Which pressure gives YRe2SiC (Cmcm) a lattice parameter c of 7.239 Å? We accept any result within 0.004 Å. To find out, we run PBE calculations in VASP 6.6.1. Only the following settings can be chosen for a run: 0, 2, 4 and 8 GPa.

First we try 0 GPa. We obtain 7.277 Å. The current value is too high. Here the physics helps, since pressure usually shortens the lattice parameters. The next setting is therefore 2 GPa. It gives 7.257 Å. A linear estimate from the last two runs points to about 3.8 GPa. We cannot use that exact value. The closest setting is 4 GPa, and it gives 7.239 Å. This result is within the tolerance. No more runs are needed.